This entry records a search for the biaxial strain in the (100) plane that brings the volume per atom of YSc4Al2N7 (I4mm) to 11.095 Å³, with a tolerance of 0.020 Å³. Each run uses PBE in VASP 6.6.1. The settings open to calculation are limited to -2.4, -1.6, -0.8 and 0 %.

Starting at 0 %, the result is 11.378 Å³. At this stage the result is too high. It is known that stretching a crystal usually gives it more volume, so the search moved to -1.6 %, which gave 11.108 Å³. That is close enough to the target of 11.095 Å³, and the search stops after two runs.